# Finding the biaxial strain in the (11-20) plane that gives ZrFe6Ge6 (P6/mmm) a chosen volume per atom

The question here is at which biaxial strain in the (11-20) plane the volume per atom of ZrFe6Ge6 (P6/mmm) reaches 13.71 Å³, to within 0.05 Å³. We answer it with r2SCAN calculations in VASP 6.6.1. The set of possible runs is fixed: -2.4, -1.2, 0, +1.2 and +2.4 %.

Starting at -2.4 %, the result is 13.46 Å³.

The current value is too low. It is known that stretching a crystal usually gives it more volume, so 0 % is the sensible next step. The run at 0 % gives 13.94 Å³.

A straight line through the last two runs reaches the target at about -1.1 %. The nearest available setting is -1.2 %, which gives 13.69 Å³.

This meets the target of 13.71 Å³ within the tolerance, so no further runs are needed.